Our goal here is a density of 11.38 g/cm³ for PdPt3Si3Ge (Pm), within 0.01 g/cm³. We vary the biaxial strain in the (001) plane and calculate each setting with PET-MAD-S 1.6 in UPET 0.3.1. We can only run calculations at -0.8, 0, +0.8 and +1.6 %, so those are the settings we have to work with.

The first run, at 0 %, gives 11.46 g/cm³. Right now we are too high. Here the physics helps: stretching a crystal usually lowers its density. That points us to +1.6 %, which gives 11.28 g/cm³. We take a linear estimate through the last two runs: about +0.71 %. The nearest available setting, +0.8 %, gives 11.37 g/cm³. That is within the tolerance, so we stop here after three runs.

Here are all the runs we just went through, in the order we made them.

| strain (%) | density (g/cm³) |
|---|---|
| 0 | 11.46 |
| 1.6 | 11.28 |
| 0.8 | 11.37 |